Which biaxial strain in the (110) plane gives Mn2Al (I4/mmm) a density of 6.57 g/cm³, within 0.01 g/cm³? Runs with r2SCAN in GPAW 26.7.0 are carried out until this is settled. The setup permits calculations at -1, -0.5, 0, +0.5 and +1 %, and no other values can be chosen.

The run at 0 % serves as a starting point and gives 6.67 g/cm³.

The value obtained so far is too high. Since stretching a crystal usually lowers its density, the next run uses +1 %, which gives 6.57 g/cm³. Since this is within the tolerance, the search is complete.